Looking through gallium-doped crystals that contain carbon for a given maximum gap near the Fermi level

Let's find which of 11 gallium-doped crystals that contain carbon reaches a maximum gap near the Fermi level of 3.081 eV, within 0.090 eV. The maximum gap near the Fermi level of each candidate comes from PBEsol in VASP, one at a time.

The table below lists the distance to the site's neighbours for every candidate, taken from earlier calculations.

| candidate | crystal structure | defect | mean distance to neighbours (Å) |
|---|---|---|---|
| Si5PbC6 | Cm | Ga-doped, cell of 24 atoms | 2.032 |
| Si3SnC4 | P3m1 | Ga-doped, −1.5% biaxial strain in the (0001) plane, cell of 32 atoms | 1.987 |
| C | diamond | Ga-doped, +0.5% biaxial strain in the (111) plane, cell of 32 atoms | 1.803 |
| Si5SnC6 | R3 | Ga-doped, cell of 48 atoms | 2.017 |
| SnC | P3m1 | Ga-doped, cell of 30 atoms | 2.068 |
| SiSnC2 | P3m1 | Ga-doped, cell of 32 atoms | 2.066 |
| SiPbC2 | P3m1 | Ga-doped, cell of 36 atoms | 2.110 |
| SiC | Amm2 | Ga-doped, +3% biaxial strain in the (001) plane, cell of 32 atoms | 2.098 |
| Mg2C | antifluorite | Ga-doped, cell of 24 atoms | 2.285 |
| ZnCO3 | R-3c | Ga-doped, cell of 40 atoms | 2.149 |
| SnC3O8 | C2 | Ga-doped, cell of 24 atoms | 1.888 |

For gallium-doped crystals that contain carbon, the distance to the site's neighbours and the maximum gap near the Fermi level have mostly moved in opposite directions in earlier results: a larger distance to the site's neighbours, a smaller maximum gap near the Fermi level. That tells us where to look next.

So we try Ga-doped SiC first, and the maximum gap near the Fermi level is 0.411 eV. Too low. We go to a smaller distance to the site's neighbours and take Ga-doped C, whose distance to the site's neighbours is 1.803 Å. That gives 3.124 eV. That meets the target of 3.081 eV within the tolerance, so this crystal is the answer. The search took two runs.